We have 13 crystals that contain aluminium and want the one whose bulk modulus is 164.35 GPa, give or take 6.00 GPa. Each candidate is calculated separately with SevenNet-l3i5 in SevenNet.

The formation energy of every candidate is available from previous calculations, listed below.

```
candidate   structure  formation energy (eV/atom)
Th2Al          I4/mcm                      -0.235
AlAgAu            R3m                      -0.165
Al6Sb3As2P         Cm                      -0.312
Hf8AlGa3         P422                      -0.382
SrHfAl2O6      P4/mmm                      -2.908
La2AlRuO6      P4/mmm                      -2.622
Ti2TaAl3       P4/mmm                      -0.365
Na6ZnAlSn        C2/m                      -0.049
ScAl2Ga2N5        R3m                      -1.058
BaZrAl2O6      P4/mmm                      -2.841
Sc2AlInO6       P-6m2                      -2.804
AlGaCu2O4        C2/m                      -1.701
LiAlSi         P4/nmm                      -0.164
```

Earlier results for crystals that contain aluminium show that those with a higher formation energy mostly have a lower bulk modulus. That is a useful guide when choosing the next candidate.

For La2AlRuO6, the first one tried, the bulk modulus is 189.85 GPa.

Too high. A higher formation energy should help, so AlGaCu2O4 is next, with a formation energy of -1.701 eV/atom, and it gives 159.19 GPa.

So this crystal is the one, found after two runs.